The aim is to find the biaxial strain in the (0001) plane at which Ba2TaBiO6 (R-3) has a density of 7.90 g/cm³, to within 0.02 g/cm³. I use PBE in VASP. The settings I can compute are limited to -2, -1, 0, +1 and +2 %.

Starting at 0 %, I get 7.77 g/cm³. So far the result is too low. Because stretching a crystal usually lowers its density, the next run used -1 %. It gives 7.85 g/cm³.

The linear estimate from the last two runs is about -1.6 %. I run the closest setting, -2 %, and get 7.91 g/cm³. This result lies within the tolerance of the target, and I stop after three runs.